Candidates from crystals of space group I-4m2 with a prescribed shear modulus

We sought, among 12 crystals of space group I-4m2, a crystal with a shear modulus of 19.0 GPa, within 1.0 GPa. The shear modulus was calculated for one candidate at a time with PET-OMat-S in UPET 0.3.1.

The following table lists, for each candidate, the volume per atom established in earlier calculations.

| candidate | volume per atom (Å³) |
|---|---|
| CoCuRhMo | 12.949 |
| Sc2AgAsSe2 | 28.293 |
| CdCo4O5 | 13.092 |
| NiCu2Ag | 12.956 |
| Zn2HgSe2S | 24.590 |
| Zn2HgTe3 | 31.846 |
| BaFeHgAs2 | 24.641 |
| Al5As3P2 | 22.427 |
| Mg3SeS2 | 24.334 |
| BaCoCuAs2 | 20.792 |
| Ni3Pt3Si2Ge | 14.669 |
| ZrMnCrOs | 14.827 |

For crystals of space group I-4m2, earlier calculations indicate that the shear modulus is mostly lower where the volume per atom is larger. This relation informed the order in which candidates were examined.

1. The calculation for CoCuRhMo, the first candidate, gives 76.1 GPa.
2. Being above the target, this result points to a larger volume per atom. Zn2HgTe3, with 31.846 Å³, was therefore calculated next and gives 18.4 GPa.

This is the crystal sought, identified after two runs.